Among 16 antimony-doped crystals, one with a maximum gap near the Fermi level of 1.325 eV (tolerance 0.080 eV) is sought. Candidates are calculated one after the other with PBEsol in the unnamed plane-wave code.

Earlier calculations provide the distance to the site's neighbours for every candidate, as summarised below.

```
candidate   crystal structure                             defect  mean distance to neighbours (Å)
Mg2Si2AsP3                 C2         Sb-doped, cell of 64 atoms                            2.640
Si3Ge3N8                  P-6         Sb-doped, cell of 28 atoms                            2.038
BaTe                rock salt         Sb-doped, cell of 32 atoms                            3.483
In2SeS                      –  Sb-doped, sheet, cell of 36 atoms                            2.829
Ta2O5                    C2/c         Sb-doped, cell of 28 atoms                            1.995
MgSiP2                  I-42d         Sb-doped, cell of 64 atoms                            2.539
MgS                 rock salt         Sb-doped, cell of 54 atoms                            2.762
Al5In3P8                   Cm         Sb-doped, cell of 32 atoms                            2.614
SrSiO3                   C2/c         Sb-doped, cell of 30 atoms                            1.971
SnSiO4                 C222_1         Sb-doped, cell of 24 atoms                            1.987
Si3N4                  P6_3/m         Sb-doped, cell of 42 atoms                            2.035
Hf3TiSe8                    –  Sb-doped, sheet, cell of 36 atoms                            2.884
LuScSi2O7                  C2         Sb-doped, cell of 44 atoms                            2.032
Hf2SiSnO8               I-4m2         Sb-doped, cell of 48 atoms                            1.945
ZrO2                   Pca2_1         Sb-doped, cell of 48 atoms                            2.205
Pb5Te2Se2S                R3m         Sb-doped, cell of 30 atoms                            3.104
```

In earlier results for antimony-doped crystals, crystals with a larger distance to the site's neighbours were mostly found to have a smaller maximum gap near the Fermi level. This is taken into account when selecting the next candidate.

The first candidate is Sb-doped SnSiO4, and its maximum gap near the Fermi level comes out as 1.478 eV. This is too high, so a crystal with a larger distance to the site's neighbours is next: Sb-doped Si3Ge3N8, whose distance to the site's neighbours is 2.038 Å. It gives 1.363 eV. It matches the target of 1.325 eV within the tolerance, and the search stops after two runs.